Finding a wanted band gap among crystals of space group R-3m

We search 8 crystals of space group R-3m for a band gap of 3.612 eV, within 0.070 eV. Each candidate is calculated in turn with B1WC in VASP 6.6.1. All structures had first been relaxed using HSE06. The table below gives the known mean atomic mass for each candidate.

```
candidate,mean atomic mass (u)
YCuS2,54
CuScO2,35
HgCN2,60
ScCuS2,43
CdCN2,38
AlCuS2,39
GaCuS2,49
CuInS2,61
```

For crystals of space group R-3m, a higher mean atomic mass mostly goes with a smaller band gap. The choice of candidate follows this.

The first candidate is AlCuS2. Its band gap comes out at 2.559 eV. The value is below the target, so we pick a lower mean atomic mass. CuScO2 has 35 u and gives 3.611 eV. This is the crystal sought. The search ends after two runs.